# Co (fcc): finding the share of Co replaced by Pt that gives a chosen lattice parameter a

This section determines the share of Co replaced by Pt at which Co (fcc) attains a lattice parameter a of 3.91 Å, with a tolerance of 0.01 Å. All runs use r2SCAN in VASP 6.6.1. Only the settings 0, 12.5, 50, 87.5 and 100 % can be computed.

The first run, at 50 %, gives 3.77 Å.

The first result is too low. A second run at 87.5 % is needed to see the trend, and it gives 3.91 Å.

This lies within the tolerance. The search ends here.